**Tuning the band gap of MgZnCdO3 (P3m1) by thickness of a film with (11-20) faces**

This exercise finds the thickness of a film with (11-20) faces giving MgZnCdO3 (P3m1) a band gap of 1.035 eV, within 0.001 eV. All runs are PBE calculations in SIESTA 5.4.2. Only the settings 4.7, 6.3, 7.8 and 9.4 Å are available for runs.

The search begins at 4.7 Å, with a result of 1.091 eV.

The first result, taken at an end of the range, was too high. This leaves only one direction open. Running with 7.8 Å gives 1.032 eV.

Between 4.7 Å and 7.8 Å the target must be reached, so 6.3 Å comes next. It gives 1.035 eV.

The deviation from the target of 1.035 eV is within the tolerance, so no further runs are needed.